Among 12 crystals of space group Cmmm, we look for one whose density comes to 20.2 g/cm³ within 0.3 g/cm³, calculating the density with PET-OMat-S in UPET 0.3.1 for one candidate after another. The mean atomic mass is already known for every candidate and is listed in the table below.

| candidate | mean atomic mass (u) |
|---|---|
| La2YAl3O9 | 39 |
| FeMo | 76 |
| Fe2CoNi | 57 |
| AlRe2B2 | 84 |
| Ti2Al2CoNiRh2 | 59 |
| TiNbS4 | 45 |
| TiNi2PdSi8 | 41 |
| MgIn2Sn | 93 |
| TaV4RuO12 | 38 |
| MnFe14Co | 56 |
| IrW | 188 |
| HfMoS4 | 67 |

Among crystals of space group Cmmm, a higher mean atomic mass has mostly gone together with a higher density in earlier results. The search makes use of this tendency.

1. For the first candidate, AlRe2B2, the density is found to be 13.0 g/cm³.
2. The value is below the target, and the next candidate is therefore IrW, whose mean atomic mass of 188 u is higher. Its result is 20.3 g/cm³.

With this value inside the tolerance, the crystal in question has been found.